### Matching a target ionisation energy within a set of films that contain phosphorus

The task is to pick out, from 8 films that contain phosphorus, one that has an ionisation energy of 5.9 eV within 0.1 eV. We calculate the ionisation energy for a single candidate at a time with HSE06@PBE, run in GPAW. The structures used here were not relaxed with the same method but had been relaxed beforehand with PBEsol.

We can draw on earlier calculations here, since they give the band gap of every candidate. The table that follows summarizes them.

```
candidate             crystal structure                    film  band gap (eV)
Al3In3SbAs3P2(10-10)               P31m                   6.2 Å           1.47
InP(10-10)                     wurtzite                  10.8 Å           1.69
AlGa3As2P2(010)                      Cm                   5.9 Å           0.91
AlGa2SbP2(11-20)                      –  8 Å, Sb at the surface           1.47
MgSiP2(010)                      Pna2_1                   4.0 Å           2.41
AlGa2In2P5(010)                      Cm                   7.9 Å           2.05
Al2GaIn2P5(010)                      Cm                   7.9 Å           2.11
Al2GaInP4(010)                       Cm                   3.9 Å           2.75
```

Earlier work on films that contain phosphorus shows a trend that helps here, since a larger band gap tends to come with a higher ionisation energy. Following this trend, we can pick the next candidate more sensibly. To get started, we calculate MgSiP2(010) and obtain 6.4 eV. This is too high, so we next try a crystal with a smaller band gap: AlGa2SbP2(11-20), whose band gap is 1.47 eV. It gives 5.4 eV. Estimate by straight line: band gap ≈ 1.94 eV. Next AlGa2In2P5(010) (2.05 eV): 5.9 eV. That is close enough to 5.9 eV, which makes this crystal the one we wanted. We needed three runs to find it.